At which pressure does the density of CdSiSbN (P3m1) reach 5.445 g/cm³, within 0.006 g/cm³? Calculations with r2SCAN in VASP 6.6.1 answer this. Only the settings 0, 0.5, 1 and 1.5 GPa are available for the runs, so the answer has to be one of these.

The first run, at 0 GPa, gives 5.403 g/cm³.

It is known that pressure raises the density. Since the value so far is too low, this points the search toward 0.5 GPa, and that setting gives 5.441 g/cm³.

This meets the target of 5.445 g/cm³ within the tolerance, and the search ends.